Using HSE06 in VASP 6.6.1, we calculate the band gap of 11 crystals that contain caesium one after another until one reaches 4.009 eV within 0.200 eV. We use crystal structures that were previously relaxed with PBE.

The table collects the mean atomic mass of the candidates, which we know before starting.

```
candidate            mean atomic mass (u)
CsAlSO (Imma)                        52.0
CsBe2BO3F2 (R32)                     27.5
CsCl (rock salt)                     84.2
Cs3Sb2Br9 (P-3m1)                    97.2
Cs2GaTlF6 (Fm-3m)                    65.4
CsRbScInF6 (F-43m)                   49.2
Cs5NaSe3 (P-62m)                    102.7
Cs2KGaF6 (Fm-3m)                     48.9
Cs4NbBiCl12 (P-3m1)                  69.9
Cs2KScV2O8 (P3m1)                    41.4
Cs2NiF6 (Fm-3m)                      48.7
```

For crystals that contain caesium, earlier results link a higher mean atomic mass to a smaller band gap in most cases, which directs the search.

We start with CsBe2BO3F2, whose band gap comes out at 7.657 eV. The value exceeds the target, and we choose Cs4NbBiCl12, whose mean atomic mass is higher at 69.9 u. It gives 1.632 eV. The last two results place the target at a mean atomic mass of about 53.2 u on a straight line. Nearest among the remaining crystals is CsAlSO (52.0 u), which gave 4.144 eV. This crystal meets the requirement, and no further candidates need checking.